### Fe (bcc): the strain along [110] under uniaxial stress needed for a target mean nearest-neighbour distance

This search finds the strain along [110] under uniaxial stress that gives Fe (bcc) a mean nearest-neighbour distance of 2.3773 Å, within 0.0006 Å. Each run is an LDA calculation in VASP 6.6.1. No setting other than 0, +0.75, +1.5 and +2.25 % can be run.

The search starts at +1.5 %, which gives 2.3735 Å.

Below the target, and with one run the way to go is unclear. The run at +2.25 % gives 2.3699 Å.

A straight line through the last two runs reaches the target at about +0.71 %. The nearest available setting, +0.75 %, gives 2.3773 Å.

This meets the target: at +0.75 %, the value is 2.3773 Å, after three runs.